The question here is at which pressure the change in volume per atom of WO3 (P6/mmm) reaches -4.872 %, within 0.300 %. Calculations with PBEsol in VASP answer it. Keep in mind that we can only run the calculations at 5, 10, 15 and 20 GPa, so the answer has to be one of those settings.

At 5 GPa, the starting point, the result is -2.575 %.

Starting at an extreme setting has a useful consequence here: the value was too high, so every remaining candidate lies on the same side. The next run used 15 GPa and returned -7.040 %.

From the last two runs, a linear estimate gives about 10.1 GPa. Taking the nearest available setting, 10 GPa, the result is -4.911 %.

That is close enough to -4.872 %, so no further runs were needed.